Which of the 12 point defects in crystals that contain lutetium has a defect formation energy of 6.0 eV, to within 0.4 eV? Calculations with SevenNet-l3i5 in SevenNet answer this, taking one candidate at a time. Known maximum shift of a host atom of the candidates (earlier calculations):

```
candidate   crystal structure                                      defect  max. shift of a host atom (Å)
LuS                 rock salt                Lu vacancy, cell of 31 atoms                          0.027
LuGaO3                   C2/m           Ga interstitial, cell of 31 atoms                          1.283
LuYF6                    P2/m                 Y vacancy, cell of 31 atoms                          1.757
LuYB4C4                  P4/m            C interstitial, cell of 41 atoms                          0.735
LuScSi2O7                  C2   O vacancy (site 3 of 4), cell of 32 atoms                          0.361
LuPO4                I4_1/amd          P-on-Lu antisite, cell of 36 atoms                          0.305
Lu4NbAlO10                 Cc  O vacancy (site 5 of 10), cell of 31 atoms                          1.078
Ba2LuCu3O6             P4/mmm   O vacancy (5-fold site), cell of 47 atoms                          0.162
LuScBiSb                  R3m           Li interstitial, cell of 29 atoms                          0.268
LuYAl2O6                 Imm2         Lu-on-Al antisite, cell of 40 atoms                          0.224
LuAl3O6                    R3  Al vacancy (site 2 of 3), cell of 39 atoms                          0.310
La2LuYO6                   Pm           La interstitial, cell of 31 atoms                          0.845
```

The choice is guided by earlier results for point defects in crystals that contain lutetium, in which a larger maximum shift of a host atom was mostly accompanied by a higher defect formation energy.

1. The first run, on the La interstitial in La2LuYO6, yields 4.7 eV.
2. Too low. Next: the O vacancy in Lu4NbAlO10, with a larger maximum shift of a host atom (1.078 Å). Result: 6.0 eV.

This crystal is the one sought, and the search ends after two runs.